### A target electronic permittivity among crystals that contain lithium

Problem: which of 13 crystals that contain lithium has an electronic permittivity of 3.556, within 0.090? The electronic permittivity is calculated with PBE in VASP, one candidate at a time.

Previous calculations provide the band gap of all candidates. They are collected in the following table.

<table>
<tr><th>candidate</th><th>band gap (eV)</th></tr>
<tr><td>BaLiF3 (cubic perovskite)</td><td>6.7</td></tr>
<tr><td>Li2SnN2 (P-3m1)</td><td>1.9</td></tr>
<tr><td>Na3LiCl4 (P-43m)</td><td>5.0</td></tr>
<tr><td>LiInO2 (Cmmm)</td><td>1.4</td></tr>
<tr><td>KLi7O4 (P-43m)</td><td>3.9</td></tr>
<tr><td>Li4GeS3O (Cmc2_1)</td><td>1.9</td></tr>
<tr><td>Li2BiSbO6 (R3)</td><td>1.6</td></tr>
<tr><td>Li2BiAsO6 (R3)</td><td>1.6</td></tr>
<tr><td>NaLi3O2 (Pn-3m)</td><td>3.8</td></tr>
<tr><td>LiBr (rock salt)</td><td>4.9</td></tr>
<tr><td>NaLi2C3N3O3 (Cm)</td><td>4.7</td></tr>
<tr><td>Li4SO (P4/mmm)</td><td>2.8</td></tr>
<tr><td>Na3LiH4 (Pm-3m)</td><td>3.6</td></tr>
</table>

For crystals that contain lithium, earlier results indicate that the electronic permittivity is mostly lower where the band gap is larger. The choice of candidates follows this trend.

For NaLi3O2, the first candidate, the calculated electronic permittivity is 2.988. Too low, so a smaller band gap is chosen: Li4SO, at 2.8 eV. Result: 3.596. The result is within the tolerance, so this is the crystal that was looked for.